Target: a minimum direct gap of 3.062 eV for B (R-3m), within 0.020 eV. Setting varied: strain along [1-100] under uniaxial stress. Method: PBE0@PBE in GPAW 26.7.0. Before these calculations, all structures had been relaxed with PBEsol. Values are available at -3, -1.5, 0, +1.5 and +3 %. Other settings have no entries.

The search begins at 0 %, with a result of 2.932 eV. The result is below the target. A second run at +3 % shows the direction. It gives 3.221 eV. A linear estimate from the last two runs gives about +1.3 %. We run at the nearest setting, +1.5 %, and get 3.064 eV. This is close enough to 3.062 eV. The search is complete.